Here there are 11 crystals that contain barium, and the goal is the one whose formation energy comes to -2.557 eV/atom, within 0.040 eV/atom. Each candidate is calculated separately with SevenNet-l3i5, using SevenNet 0.13.0.

Each candidate's volume per atom is already known from earlier calculations, and the table below lists them:

| candidate | structure | volume per atom (Å³) |
|---|---|---|
| Ba3In2O6 | I4/mmm | 18.120 |
| BaCaAlRuO6 | F-43m | 12.046 |
| Ba3PbS2O10 | Cm | 18.187 |
| Ba3ZrSn2O9 | P-3m1 | 14.892 |
| Ba3HfTi2O9 | Amm2 | 13.851 |
| Ba2CaB2O6 | C2/m | 14.387 |
| Ba2ScZrO6 | Fm-3m | 15.188 |
| BaZn4Si3 | P4/mmm | 19.476 |
| Ba2Sb2O5 | P2_1/c | 18.970 |
| BaSrTiSnO6 | I-4 | 13.476 |
| Ba2ScSnO6 | Fm-3m | 14.894 |

What guides the choice is a trend in earlier results for crystals that contain barium: where the volume per atom is larger, the formation energy is mostly higher too. We start with Ba3In2O6, and its formation energy comes out as -2.145 eV/atom. The value lies above the target. A crystal with a smaller volume per atom should help, so Ba2ScSnO6 (14.894 Å³) is next, giving -2.539 eV/atom. That matches the target of -2.557 eV/atom, so this is the crystal the search was after.